## Finding the biaxial strain in the (0001) plane at which Zn2TeS (P3m1) reaches a target density

Calculations with PBE in GPAW were used to determine the biaxial strain in the (0001) plane at which Zn2TeS (P3m1) attains a density of 4.84 g/cm³, within 0.01 g/cm³. Only the settings 0, +1, +2 and +3 % are accessible in the present set of runs.

We started at 0 %, which gives 4.90 g/cm³.

At this stage the result was too high. It is known that stretching a crystal usually lowers its density, so +1 % was chosen next, giving 4.83 g/cm³.

This lies within the tolerance, and the search for 4.84 g/cm³ ended after two runs.